Among 11 crystals that contain titanium, the aim is to find one with a shear modulus of 99.5 GPa, within 5.0 GPa. The shear modulus is calculated with PET-OMAD-S in UPET, one candidate at a time.

Earlier calculations give the formation energy of each candidate. The values are listed below.

| candidate | formation energy (eV/atom) |
|---|---|
| TiPd2PtGe2 (P2/m) | −0.50 |
| Ti3TaNb2C6 (P2/m) | −0.84 |
| TiVMoN3 (P3m1) | −1.15 |
| Ti2Ta3Si2C3 (R3m) | −0.69 |
| TiWC (I-4m2) | −0.41 |
| Ti3AlN4 (Pm-3m) | −1.73 |
| Ti2WMoCN (Imm2) | −0.72 |
| TiAlW2 (P4/mmm) | 0.07 |
| TiMoSeS (P3m1) | −0.86 |
| HfTi (P4/mmm) | 0.08 |
| TiMo4 (Fmmm) | −0.05 |

Earlier work on crystals that contain titanium links the formation energy to the shear modulus inversely. Where the formation energy is higher, the shear modulus mostly falls. This guides the selection.

TiPd2PtGe2 is calculated first. The result is 33.2 GPa.

Since the result is too low, a candidate with a lower formation energy is chosen. TiVMoN3 has a formation energy of −1.15 eV/atom and gives 129.5 GPa.

A straight line through the last two results puts the target at a formation energy of about −0.95 eV/atom. Of the remaining candidates, TiMoSeS comes nearest, with −0.86 eV/atom. It gives 102.0 GPa.

With this result the sought crystal is found. The search is complete.